Among 14 crystals that contain zirconium, one with a formation energy of −1.4018 eV/atom is sought. The tolerance is 0.1000 eV/atom. Candidates are calculated one after another with PBEsol in VASP. For every candidate, the mean atomic mass is already known. It is given in the table below.

| candidate | structure | mean atomic mass (u) |
|---|---|---|
| CaZrTiPbO6 | Pm | 48.24 |
| ZrHf2TiSe8 | P-42m | 93.99 |
| Sr2ZrO4 | I4/mmm | 47.21 |
| ZrCo2PbO6 | P4/mmm | 51.23 |
| ZrHf2NbO8 | R3m | 55.76 |
| ZrTi2O6 | C222 | 31.44 |
| ZrZn4As2P2 | P4/mmm | 62.73 |
| ZrTiCrN3 | P3m1 | 38.85 |
| ZrVO4 | Pmc2_1 | 34.36 |
| ZrTi2Pb3O9 | Pmm2 | 63.50 |
| ZrTi | Pmmn | 69.55 |
| ZrHfGa2P4F2 | Imm2 | 57.11 |
| ZrHf2Ge2O10 | R3m | 50.23 |
| Zr4Nb2C3N3 | P3m1 | 52.40 |

Among crystals that contain zirconium, a higher mean atomic mass mostly goes with a higher formation energy. The search uses this to pick candidates. CaZrTiPbO6 is calculated first. It gives −2.8719 eV/atom. This is below the target. The next crystal is ZrTi, whose mean atomic mass of 69.55 u is higher. It gives 0.0759 eV/atom. By a straight line through the last two points, the target lies near a mean atomic mass of 58.87 u. Of the candidates left, ZrHfGa2P4F2 is closest, with 57.11 u. It yields −0.9875 eV/atom. A linear estimate gives about 52.26 u for the mean atomic mass. Among the remaining crystals, Zr4Nb2C3N3 at 52.40 u is nearest. It gives −1.3168 eV/atom. The result matches the target of −1.4018 eV/atom within the tolerance. The search ends with this crystal.